The search covers 10 crystals of three elements and seeks a formation energy of -2.89 eV/atom, within 0.10 eV/atom, using r2SCAN in the unnamed plane-wave code for one candidate after another. Below, the table shows the mean atomic mass of each candidate, available beforehand.

<table>
<tr><th>candidate</th><th>structure</th><th>mean atomic mass (u)</th></tr>
<tr><td>LiZnGe</td><td>P6_3mc</td><td>48</td></tr>
<tr><td>TiVO4</td><td>I-4m2</td><td>27</td></tr>
<tr><td>TaVB4</td><td>Pmma</td><td>46</td></tr>
<tr><td>TiMoC2</td><td>P4/mmm</td><td>42</td></tr>
<tr><td>ZrTiSi4</td><td>Amm2</td><td>42</td></tr>
<tr><td>Zr4C3N</td><td>Pm-3m</td><td>52</td></tr>
<tr><td>TaAlO4</td><td>P1</td><td>45</td></tr>
<tr><td>In2Cu2Au</td><td>P3m1</td><td>111</td></tr>
<tr><td>HfTiAl4</td><td>F-43m</td><td>56</td></tr>
<tr><td>CdGeN2</td><td>Pna2_1</td><td>53</td></tr>
</table>

Earlier results for crystals of three elements show that those with a higher mean atomic mass mostly have a higher formation energy. This guides the choice of candidates.

CdGeN2 comes first and gives -0.10 eV/atom. Too high. A candidate with a lower mean atomic mass follows, namely TiVO4 at 27 u, and yields -2.93 eV/atom. The crystal therefore fits the target, which ends the search.